Which of 12 crystals of four elements has a density of 4.474 g/cm³, to within 0.100 g/cm³? We calculate the density with PBE in the unnamed code, one candidate at a time.

As a guide, the following table lists the mean atomic mass of each candidate, which is known beforehand.

```
candidate	structure	mean atomic mass (u)
Hf2Co3Pt3B2	P4mm	114.1
ZrNi6Si3Ge3	P-6m2	57.3
HgSn2Te2Se	P3m1	128.7
SiGeN2O	P2_1	28.9
CoPtRuSi6	P3m1	58.2
Zn2Cd2TeSe3	Pmm2	90.0
LaCuSO	P4/nmm	62.6
Sc2B2S5O	C2	28.8
Ca3CdCu2O6	P2/m	38.0
Cd2AgCCl	Imma	76.0
La2InNiSb4	P-4m2	117.3
CsAu3SbCl	P3m1	146.8
```

For crystals of four elements, previous results suggest that the density is mostly higher where the mean atomic mass is higher. The choice is guided by this.

We start with Sc2B2S5O, whose density comes out as 2.714 g/cm³.

The result lies below the target. We therefore move to ZrNi6Si3Ge3, with a higher mean atomic mass of 57.3 u, and obtain 7.270 g/cm³.

A straight line through the last two results puts the target at a mean atomic mass of about 39.8 u. Of the candidates left, Ca3CdCu2O6 comes nearest (38.0 u), and it gives 4.875 g/cm³.

A linear estimate based on the last two results suggests a mean atomic mass of about 34.8 u. We therefore calculate SiGeN2O, whose mean atomic mass of 28.9 u is the nearest remaining, and find 3.641 g/cm³.

The search ends without a match. On the results so far and the rule guiding the search, the crystal sought should have a mean atomic mass between 28.9 u and 38.0 u, yet none of the untried candidates falls in that range. The closest result was that of Ca3CdCu2O6, at 4.875 g/cm³.